The target is a Young's modulus of 52.3 GPa for Si (diamond), within 5.0 GPa. The setting to vary is share of Si replaced by Sn. Each run uses PBE in the unnamed plane-wave code. The settings at which a calculation may be performed are restricted to 0, 12.5, 62.5, 75 and 100 %.

Start at 12.5 %. The result is 130.6 GPa. Too high so far. One point cannot show the trend. The next run is at 62.5 %, and it gives 76.7 GPa. A linear estimate puts the target near 85 %. The nearest setting available is 75 %. There the result is 64.5 GPa. Progress, but not enough. The next run goes further, to 100 %. The result is 51.7 GPa. The value is close enough to the target. No further runs are needed. Between the runs, the value 52.3 GPa is reached at roughly 98.8 %. This comes from interpolation.